Selecting crystals that contain carbon by minimum direct gap

Which of 8 crystals that contain carbon has a minimum direct gap of 3.0 eV, within 0.1 eV? The minimum direct gap is calculated with TPSS in Quantum ESPRESSO, one candidate at a time. Before these calculations, all structures had been relaxed with r2SCAN.

The mean atomic mass is already known for each candidate:

| candidate | structure | mean atomic mass (u) |
|---|---|---|
| Be2C | antifluorite | 10.0 |
| ZrSiC2 | P6_3mc | 35.8 |
| MgAl2C2 | P-3m1 | 20.5 |
| BeAl2C2 | P-3m1 | 17.4 |
| RbZnCO3F | P-6m2 | 32.8 |
| CuCSN | P6_3mc | 30.4 |
| CaAl2C2 | P-3m1 | 23.6 |
| MgCN2 | R-3m | 16.1 |

The candidates are crystals that contain carbon. Earlier results for crystals that contain carbon indicate that a higher mean atomic mass mostly comes with a smaller minimum direct gap, and this guides which candidate is tried. Starting with MgCN2, the calculated minimum direct gap is 4.9 eV. Too high: the search moves to a higher mean atomic mass, choosing CuCSN (30.4 u). The result is 2.6 eV. Too low: the search moves to a lower mean atomic mass, choosing CaAl2C2 (23.6 u). The result is 1.9 eV. CaAl2C2 does not follow the rule of thumb, and the mean atomic mass evidently is not all that matters. The search goes on. The next candidate, BeAl2C2, has a lower mean atomic mass of 17.4 u and gives 3.0 eV. The value lies within the tolerance, so this crystal is the answer to the search.